**Volume per atom of GaInO3 (R-3) as a function of strain along [11-20] under uniaxial stress**

The strain along [11-20] under uniaxial stress at which the volume per atom of GaInO3 (R-3) equals 11.52 Å³, to within 0.01 Å³, is found by calculations in UPET with PET-OMat-S. Runs can be carried out at -4.5, -3, -1.5 and 0 % and at no other setting.

First run: −1.5 %, result 11.57 Å³. The current result is too high. It is known that stretching a crystal usually gives it more volume. The search therefore moves to −3 %, which yields 11.52 Å³. The tolerance is met, so no further run is needed.